Search for a specified density of states near the Fermi level in films with (010) faces

Which of 8 films with (010) faces has a density of states near the Fermi level of 0.930 states/eV per atom, within 0.020 states/eV per atom? We answer this by calculating the density of states near the Fermi level of one candidate after another with LDA in CP2K. Values of mean nearest-neighbour distance for all candidates, known from earlier calculations, are collected in the table below.

| candidate | crystal structure | film | mean nearest-neighbour distance (Å) |
|---|---|---|---|
| Cu2GeSe3(010) | Imm2 | 5.8 Å | 2.31 |
| Ni2SiGe(010) | P2_1/m | 6.7 Å | 2.24 |
| NiSb2(010) | Pnnm | 6.3 Å | 2.49 |
| Ag3O4(010) | – | 9 Å, O at the surface | 2.00 |
| ZrTe(010) | Pnma | 9.3 Å | 2.80 |
| TiMo2S4(010) | C2/m | 6.3 Å | 2.32 |
| Ti5Al2Si3(010) | – | 9 Å, Al at the surface | 2.46 |
| CoNi3Si2(010) | P2_1/m | 5.5 Å | 2.26 |

The choice of candidates follows a trend from earlier results for films with (010) faces: a larger mean nearest-neighbour distance mostly comes with a higher density of states near the Fermi level.

As the first candidate, Ti5Al2Si3(010) has a density of states near the Fermi level of 0.819 states/eV per atom. Since the result falls short of the target, the next candidate has a larger mean nearest-neighbour distance. This is NiSb2(010) (2.49 Å), which gives 0.918 states/eV per atom. The search is thus complete after two runs, with this crystal as the result.